A crystal with the wanted density, picked from crystals of space group P3m1 that contain nitrogen

Which of these 11 crystals of space group P3m1 that contain nitrogen has a density of 11.07 g/cm³, give or take 0.30 g/cm³? We work through them one by one with PBEsol runs in Quantum ESPRESSO 7.5.

For guidance, the mean atomic mass of each candidate, already known:

```
candidate     mean atomic mass (u)
ZrHfSi4N6                    38.84
Sc2AlGaN4                    30.33
HfTaNbN3                     82.39
ZrTi2CN2                     37.83
Zr2Hf2CN3                    74.18
ScGaIn2N4                    50.04
TaNbN                        95.95
Ta2CN                        96.98
ZrHfCN                       73.93
Ga5InN6                      45.62
AlGa4B3As4N4                 43.38
```

For crystals of space group P3m1 that contain nitrogen, past results show mean atomic mass and density mostly rising together: a higher mean atomic mass, a higher density. That steers the search.

The first run is Sc2AlGaN4, giving 4.03 g/cm³. Too low, so we chose HfTaNbN3, with a higher mean atomic mass of 82.39 u. It gives 12.72 g/cm³. Going by a linear estimate, the target sits at a mean atomic mass of about 72.51 u. We ran ZrHfCN (73.93 u), the closest left, and got 10.17 g/cm³. The linear estimate points to a mean atomic mass of about 76.92 u. Closest among the rest is Zr2Hf2CN3, with 74.18 u. Result: 10.42 g/cm³. Wrapping up the search here. None of the candidates we haven't tried has a mean atomic mass between 74.18 u and 82.39 u, which is where the results so far and the guiding rule say the wanted crystal should be. Zr2Hf2CN3 came closest with 10.42 g/cm³.